## What strain along [001] under uniaxial stress brings NbW2MoSe8 (Pmm2) to the wanted mean nearest-neighbour distance

Problem: find the strain along [001] under uniaxial stress for which the mean nearest-neighbour distance of NbW2MoSe8 (Pmm2) is 2.5241 Å, within 0.0010 Å. Method: calculations with PBE+D3(BJ), carried out in VASP. The available settings are -3.6, -2.4, -1.2 and 0 %, and no other values can be run.

The search begins with a run at −1.2 %, which gives 2.5340 Å. It is known that stretching a crystal usually moves its atoms apart. Since the value so far is too high, this points the search toward −3.6 %, and that setting gives 2.5211 Å. The results at −3.6 % and −1.2 % enclose the target. A run at −2.4 %, in between, gives 2.5278 Å. No setting meets the target. The target of 2.5241 Å falls between the results for −3.6 % and −2.4 %, two neighbouring settings, yet both miss it by more than the tolerance. The nearest result comes from −3.6 %, at 2.5211 Å, and a straight line between the two gives roughly −3.1 %.